Which of 8 crystals that contain zinc had an effective electron mass of 0.06 mₑ, within 0.01 mₑ? The effective electron mass was calculated for one candidate at a time with rVV10 in the unnamed code.

The table below shows the band gap for every candidate, taken from earlier calculations.

```
candidate  structure  band gap (eV)
ZnSiSe3          R-3           0.33
ZnPb2Br6      I4/mmm           1.05
ZnGe2H6       P2_1/c           2.35
ZnPbO2          Pmma           0.69
ZnPbSe2       P6_3mc           0.56
ZnGeSn2O4     P4/nmm           0.87
ZnPb2F6       I4/mmm           3.42
ZnGeO2        P2_1/m           1.04
```

Previous calculations on crystals that contain zinc had shown a tendency for the effective electron mass to be larger when the band gap was larger. That tendency guided which candidate came next.

First came ZnPbSe2, and its effective electron mass turned out to be 0.25 mₑ. The value was too high, pointing to a smaller band gap. The next candidate, ZnSiSe3 with 0.33 eV, gave 0.06 mₑ. This crystal met the target, and the search ended there.